Goal: find the biaxial strain in the (0001) plane at which the density of Fe3GeS4O (P-6m2) reaches 4.08 g/cm³, within 0.01 g/cm³. Calculations with PBE in VASP 6.6.1 are used to answer this. We can run at -1.2, 0, +1.2 and +2.4 %, with nothing in between.

The search starts at -1.2 %, which gives 4.20 g/cm³. Because stretching a crystal usually lowers its density, a value that is too high means stepping toward 0 %. Result: 4.16 g/cm³. Fitting a straight line to the last pair of runs points to about +2.4 %. At +2.4 %, the nearest setting on offer, the result is 4.00 g/cm³. A straight line through the last two runs reaches the target near +1.2 %. The nearest available setting is +1.2 %, which gives 4.08 g/cm³. Close enough to 4.08 g/cm³. Done after four runs.